Exercise: find the biaxial strain in the (001) plane for which the strain normal to the plane of AlGa5P6 (C222) equals -2.374 % to within 0.200 %. We use PBEsol, as implemented in Quantum ESPRESSO 7.5. Only the settings -2.4, -1.2, +1.2 and +2.4 % are available for the calculations.

Step 1: run at -2.4 %. The value is 2.165 %.

We have a value that is too high. It is known that a crystal that is stretched in a plane usually gets thinner across it. That points the search toward +1.2 %. With +1.2 % we obtain -1.107 %.

A straight line through the last two runs reaches the target at about +2.6 %. The nearest available setting is +2.4 %. It gives -2.236 %.

At +2.4 % we obtain -2.236 %. This lies within the tolerance, so the answer is +2.4 %. The search used three runs.

The next table summarizes the runs described so far. They are listed in the order in which they were carried out.

```
strain (%)	normal strain (%)
-2.4	2.165
1.2	-1.107
2.4	-2.236
```